Minimum direct gap across crystals of space group Pm: searching for a target value

We have 10 crystals of space group Pm and want the one whose minimum direct gap is 2.4 eV, give or take 0.1 eV. Each candidate is calculated separately with PBE0@PBE in GPAW 26.7.0. The crystal structures were relaxed beforehand with PBEsol, not with the method used for these values.

Here are the candidates with their mean atomic mass, which is known beforehand.

| candidate | mean atomic mass (u) |
|---|---|
| Al3InN4 | 31 |
| Al3InAs4 | 62 |
| Al3Ga2InAs6 | 65 |
| WSnO5 | 55 |
| Al2GaInO6 | 33 |
| MgZn3S4 | 44 |
| Al3InP4 | 40 |
| AlGaIn2As4 | 78 |
| MgZn3Te4 | 91 |
| ZrMoO5 | 38 |

Earlier results for crystals of space group Pm show that those with a higher mean atomic mass mostly have a smaller minimum direct gap. That is a useful guide when choosing the next candidate.

First up is Al3InP4, with a minimum direct gap of 3.2 eV.

We are above the target, so I chose Al3InAs4, which has a higher mean atomic mass (62 u). The calculation gives 2.7 eV.

Fitting a straight line to the last two results gives a mean atomic mass of about 75 u. The remaining candidate closest to that is AlGaIn2As4 (78 u), and it comes out at 1.7 eV.

A straight line through the last two results puts the target at a mean atomic mass of about 67 u. Of the remaining candidates, Al3Ga2InAs6 comes nearest (65 u), and it gives 2.5 eV.

So this crystal is the one, found after four runs.